**Picking a candidate from crystals that contain nitrogen by band gap**

Which of these 11 crystals that contain nitrogen has a band gap of 5.091 eV, to within 0.200 eV? We find out by calculating candidates one after another with GLLB-SC in GPAW. Before these calculations, the structures were relaxed with a different method, r2SCAN.

For reference, the known values of mean atomic mass are:

```json
[
  {"candidate": "LiMgN", "structure": "half-Heusler", "mean atomic mass (u)": 15},
  {"candidate": "ZnSnN2", "structure": "Pna2_1", "mean atomic mass (u)": 53},
  {"candidate": "Y2ScIn3N6", "structure": "C2", "mean atomic mass (u)": 54},
  {"candidate": "Zr3Ge3N8", "structure": "R3", "mean atomic mass (u)": 43},
  {"candidate": "ZnGe2SnN4", "structure": "Cm", "mean atomic mass (u)": 48},
  {"candidate": "ScAl3N4", "structure": "P3m1", "mean atomic mass (u)": 23},
  {"candidate": "ZrSi2N4", "structure": "P2_1/m", "mean atomic mass (u)": 29},
  {"candidate": "GaAlN2", "structure": "Pca2_1", "mean atomic mass (u)": 31},
  {"candidate": "Mg2HgC3N6", "structure": "C2/m", "mean atomic mass (u)": 31},
  {"candidate": "Hf3Si3N8", "structure": "Imm2", "mean atomic mass (u)": 52},
  {"candidate": "Ba2SrSi6N2O12", "structure": "P3", "mean atomic mass (u)": 33}
]
```

The choice is guided by earlier results for crystals that contain nitrogen, where a higher mean atomic mass usually came with a smaller band gap.

Our first run is on Ba2SrSi6N2O12, which gives 8.224 eV. The result is above target, so a higher mean atomic mass is called for. Y2ScIn3N6 has 54 u and comes out at 2.442 eV. Linear estimate from the last two results: a mean atomic mass of about 44 u. Among the candidates left, Zr3Ge3N8 is closest (43 u) and gives 3.750 eV. That wraps up the search. Going by the results so far and the rule we used to guide it, the crystal we want should have a mean atomic mass between 33 u and 43 u, but none of the untried candidates falls in that range. The closest result was Zr3Ge3N8's, at 3.750 eV.